**Selecting crystals that contain phosphorus by elastic constant C33**

Which of 10 crystals that contain phosphorus has an elastic constant C33 of 98.3 GPa, within 4.0 GPa? Candidates are calculated one after another with PET-MAD-S 1.6 in UPET 0.3.1.

Each candidate's volume per atom, taken from earlier calculations, is shown in the following table.

| candidate | volume per atom (Å³) |
|---|---|
| Al5B2As5P2 (R3m) | 19.6 |
| AlIn2As2P (I-4m2) | 25.6 |
| Cs2AuPCl6 (P4/mmm) | 27.8 |
| Nb2Mo2P3C (P3m1) | 14.0 |
| Ga2SbP (P-4m2) | 24.3 |
| Al8Bi4As3P (R3m) | 27.0 |
| In3As2P (P3m1) | 27.5 |
| Ga2In2SbAsP2 (P3m1) | 25.7 |
| MgPbAsP (R3m) | 27.9 |
| LiCu4Bi2P (P4/mmm) | 21.1 |

For crystals that contain phosphorus, earlier results show that the elastic constant C33 is mostly lower where the volume per atom is larger. This rule guides which candidate comes next. A first calculation, for Nb2Mo2P3C, yields 446.3 GPa. Too high a value calls for a larger volume per atom. The candidate Cs2AuPCl6, with 27.8 Å³, is calculated next and gives 31.7 GPa. From a linear estimate the target lies near a volume per atom of 25.6 Å³. Among the candidates left, AlIn2As2P at 25.6 Å³ is closest. It returns 90.5 GPa. Since the result falls short of the target, Ga2SbP follows, its volume per atom being smaller at 24.3 Å³. The result is 97.5 GPa. This is the crystal the search was looking for, found after four runs.